### Finding the biaxial strain in the (100) plane that gives Sn8Te7S (Pmmm) the wanted mean nearest-neighbour distance

For Sn8Te7S (Pmmm), I look for the biaxial strain in the (100) plane that brings the mean nearest-neighbour distance to 3.0418 Å, with a tolerance of 0.0050 Å. Each run is a PET-OMAD-S calculation in UPET 0.3.1. I can only run the calculation at the following settings: -3, -2, -1 and 0 %.

I begin at -3 %, which gives 2.9830 Å. My result is too low at this point. Since stretching a crystal usually moves its atoms apart, the next setting should be -1 %. It gives 3.0327 Å. The change was in the right direction, though not large enough. A run further on, at 0 %, yields 3.0557 Å. Between the neighbouring settings -1 % and 0 % the result passes 3.0418 Å, but neither of them comes within the tolerance. Of the two, -1 % is closer, giving 3.0327 Å. If I draw a straight line between them, it meets the target at roughly -0.6 %.